The target is a maximum zone-centre phonon frequency without LO shift of 417 cm⁻¹ for TaNbP2 (Imm2), with a tolerance of 1 cm⁻¹. The setting to be varied is the biaxial strain in the (010) plane. All runs use r2SCAN in VASP 6.6.1. Calculations are available only at the following settings: -3, -2, -1 and 0 %.

The first setting is 0 %. It gives 400 cm⁻¹. The value from the first run is too low. That run used the outermost setting, so nothing lies further in that direction. We therefore turn to -2 %, and obtain 413 cm⁻¹. The last two runs define a straight line. It meets the target at roughly -2.6 %. The closest setting available is -3 %, with a result of 419 cm⁻¹. The settings -3 % and -2 % are neighbours, and the target of 417 cm⁻¹ lies between their results. Neither result is within the tolerance. The closest is -3 %, with 419 cm⁻¹. A straight line between the two results reaches the target at about -2.7 %.